Finding the biaxial strain in the (010) plane at which Ni3Sn4 (C2/m) reaches a chosen volume per atom

Using UPET 0.3.1 with PET-OMAD-S, several runs were made to find the biaxial strain in the (010) plane at which Ni3Sn4 (C2/m) has a volume per atom of 17.72 Å³, allowing a difference of 0.02 Å³. It should be kept in mind that runs are possible only at -0.8, 0, +0.8 and +1.6 %.

The value at 0 %, the first setting tried, is 17.44 Å³. Because stretching a crystal usually gives it more volume, and the value at this point is too low, it makes sense to move to +0.8 %. This run gave 17.58 Å³. Following a straight line through the last two points, the target should be reached at about +1.60 %. At +1.6 %, the closest setting available, the result is 17.72 Å³. This result is close enough to the target of 17.72 Å³, and the search stops after three runs.